We look for a bulk modulus of 87.54 GPa, within 5.00 GPa, among 12 crystals of four elements, calculating one candidate at a time with PBE in the unnamed code. The table below lists the formation energy of every candidate, taken from earlier calculations.

```
candidate,structure,formation energy (eV/atom)
Si4Ge4SnC,Imm2,0.2465
YScAl2O6,P2_1/c,-3.0726
Y4Ni3PtSb4,P-43m,-0.9748
NaSrInHg,P4/mmm,-0.3149
CdHgTeS,R3m,-0.2935
YCd4PO4,P4/mmm,-1.2253
Li4Ag4SO3,Imm2,-0.9024
BaSrTi2O6,Fm-3m,-3.1095
KBa4Bi3O,I4/mcm,-1.2665
KSn2BiO6,Fm-3m,-1.3312
BaMnBiP,I4/mmm,-0.6421
Cs4RbCa2As3,I4/mmm,-0.5296
```

Earlier results show a rule for crystals of four elements: if the formation energy is higher, the bulk modulus is mostly lower. The choice follows this rule.

Starting with Cs4RbCa2As3, we get a bulk modulus of 17.13 GPa.

The result is below the target, so we move to a lower formation energy. The crystal KSn2BiO6, at −1.3312 eV/atom, gives 145.61 GPa.

A linear estimate from the last two results points to a formation energy near −0.9689 eV/atom. The closest remaining candidate is Y4Ni3PtSb4, at −0.9748 eV/atom, which gives 92.06 GPa.

This crystal meets the target within the tolerance, and the search ends after three runs.